Suppose a density of 8.2 g/cm³ is required, within 0.2 g/cm³. Which of 10 crystals that contain barium provides it? We calculate candidates one at a time, using VASP 6.6.1 with PBEsol.

The candidates, with their known mean atomic mass, are:

| candidate | mean atomic mass (u) |
|---|---|
| BaHgCl2F2 (R-3m) | 74.5 |
| Ba2HfRuO6 (Fm-3m) | 65.0 |
| BaYMn2O5 (P4/mmm) | 46.2 |
| BaCd2Sb2 (Cmc2_1) | 121.1 |
| BaCaY2Mg8 (P3m1) | 45.8 |
| BaMg4 (I4/mmm) | 46.9 |
| BaCaLi2Sb2 (P-3m1) | 72.5 |
| BaAgBi (P6_3/mmc) | 151.4 |
| BaMnPb2 (I4/mmm) | 151.7 |
| BaPtPb (P-6m2) | 179.9 |

Since earlier results for crystals that contain barium show that a higher mean atomic mass mostly comes with a higher density, the mean atomic mass serves as a guide.

1. To start, we take BaCaY2Mg8, which gives 2.8 g/cm³.
2. As the value falls short of the target, the next candidate should have a higher mean atomic mass. This is BaMnPb2, at 151.7 u, which gives 8.1 g/cm³.

This is the crystal we were looking for, so the search ends.